Si7Ge8C (Cm): pressure required for a specified lattice parameter a

For Si7Ge8C (Cm), the pressure is varied until the lattice parameter a reaches 12.54 Å within 0.01 Å. All runs use PBE in CP2K 2026.2. Calculations can be performed at 0, 2, 4 and 6 GPa only.

Starting at 4 GPa, the run returns 12.62 Å.

The current value is too high. Since pressure usually shortens the lattice parameters, the next run uses 6 GPa, which gives 12.54 Å. With this result inside the tolerance, the workflow finishes after two runs.